Calculations with MACE-MPA-0 in MACE 0.3.16 are used to find which of 13 crystals that contain germanium has an estimated Vickers hardness of 17 GPa. Candidates are taken one by one, and a deviation of up to 1 GPa is accepted. Known values of the bulk modulus, from earlier calculations, are listed for each candidate below.

```
candidate,structure,bulk modulus (GPa)
GeC,zinc blende,180.9
SiGe8Sn3,P31m,62.2
Si3Ge,P-4m2,79.9
SiGe3Sn2,P3m1,58.0
Ge5Sn3,P-43m,52.9
GeSn2N4,P2_1/m,139.1
GeSn7,Cm,39.7
Si3GeSn2N8,Cc,155.4
Si5Ge4C,R3m,79.0
Si11Ge,Cm,84.8
Ge4Sn,R3m,62.7
Ge7Sn,P-43m,64.7
Si4Ge7Sn3,R3m,63.5
```

Among crystals that contain germanium, a higher bulk modulus mostly goes with a higher estimated Vickers hardness, according to earlier results. The search uses this as a guide.

First comes GeSn7, with an estimated Vickers hardness of 2 GPa. Too low. The search moves to a higher bulk modulus and takes GeC (180.9 GPa). Its result is 17 GPa. This crystal meets the target, which ends the search after two runs.